Hunting through crystals that contain oxygen for a target density

My aim was a crystal with a density of 8.20 g/cm³, within 0.20 g/cm³, chosen from 13 crystals that contain oxygen. I calculated each candidate's density in turn with PET-OMat-S in UPET 0.3.1. Each candidate's mean atomic mass was available before the search:

```
candidate  structure  mean atomic mass (u)
YAgO3         P6_3cm                 48.95
ZrTiPb2O6     P4/mmm                 64.95
La2TiZnO6        R-3                 48.71
ScHO2           Pa-3                 19.49
YCd4SbO4      P4/mmm                 72.43
MnHgPb2O4     P4/mmm                 91.74
ZrO2          P3_121                 41.07
ZrHfNb2O8       Pmm2                 48.63
KHf2AsO6        Amm2                 56.70
EuBi2BrO4     P4/mmm                 89.23
Ta3SbO10        Amm2                 58.90
Sc2GaInO6         R3                 37.04
LaYAl2O6         R32                 37.78
```

Earlier results offer a useful hint for crystals that contain oxygen. Those with a higher mean atomic mass mostly also have a higher density, so I chose with that in mind. I started with Ta3SbO10, which gives 5.58 g/cm³. That is too low, so next comes a crystal with a higher mean atomic mass: MnHgPb2O4, with 91.74 u. It gives 8.20 g/cm³. That value is what I was looking for, so the search ends with this crystal.